We look for the pressure at which Sr2HfSnO6 (P4/m) has a minimum direct gap of 6.24 eV. A difference of 0.03 eV is allowed. The runs use HSE06@PBE in GPAW 26.7.0. The atomic positions and cells had been relaxed with PBEsol before these runs. We can only run the calculation at 0, 4, 8 and 12 GPa. No other settings are available.

At 0 GPa, the first run gives 5.75 eV.

We started at an extreme setting. The value there is too low. This leaves settings on one side only. Next comes 8 GPa, with a result of 6.23 eV.

That is within the tolerance, so the search stops here.